The question for this entry: at which biaxial strain in the (010) plane does the minimum direct gap of Al4SbAs3 (Cm) reach 0.894 eV, within 0.010 eV? We answer it with PBE calculations in VASP. Calculations can be done at -0.5, 0, +0.5 and +1 %, and at no other setting.

A first calculation at 0 % yields 0.957 eV. Above target. To learn which way the value moves, we run at −0.5 % as well and obtain 1.022 eV. The linear estimate from the two latest results is about +0.48 %. At +0.5 %, the nearest available setting, the result is 0.887 eV. The result lies within the tolerance, and we stop the search at this point.